### Locating a required Fermi velocity among crystals that contain silver

Aim: to find which of 14 crystals that contain silver has a Fermi velocity of 8.90 ×10⁵ m/s, within 0.30 ×10⁵ m/s. The Fermi velocity is calculated with PBEsol in Quantum ESPRESSO 7.5, one candidate at a time. Earlier calculations give the following values of volume per atom for the candidates.

```
candidate   structure  volume per atom (Å³)
CuAgPt2       Heusler                14.563
AgAu           P4/mmm                16.738
NbAg             Pmma                16.871
CoCu2Ag           R3m                12.588
Li2AgSn         F-43m                16.904
AgSn           P4/mmm                20.830
AlAg            Fd-3m                16.694
CdAgO2           R-3m                12.605
AgPt3      Cu3Au type                15.274
NiAg2Sn         F-43m                16.053
TiInAg2       Heusler                17.493
TiAgIr2        P4/mmm                14.628
InAgAu            R3m                18.665
CoCuAg2          P4mm                13.828
```

Among crystals that contain silver, earlier calculations indicate that a larger volume per atom usually goes with a higher Fermi velocity, and the search is guided accordingly. Candidate 1: Li2AgSn. Result: 10.28 ×10⁵ m/s. The result exceeds the target. The next candidate therefore has a smaller volume per atom: NiAg2Sn (16.053 Å³), which gives 8.02 ×10⁵ m/s. A straight line through the last two results puts the target at a volume per atom of about 16.384 Å³. Of the remaining candidates, AlAg (16.694 Å³) comes nearest, and it gives 8.96 ×10⁵ m/s. The result matches the target of 8.90 ×10⁵ m/s, so this crystal is the one looked for, found after three runs.